At which biaxial strain in the (0001) plane does LaAl2BiO6 (R32) attain a density of 7.552 g/cm³, within 0.020 g/cm³? The question was addressed by a series of r2SCAN+D3(BJ)-ATM calculations in the unnamed plane-wave code. Runs can be carried out at -1, 0, +1 and +2 % and at no other settings.

An initial calculation at 0 % resulted in 7.679 g/cm³.

It is known that stretching a crystal usually lowers its density. Because the current value is too high, +1 % was chosen next, and it yielded 7.563 g/cm³.

This is within the tolerance of the target, and the search was ended after two runs.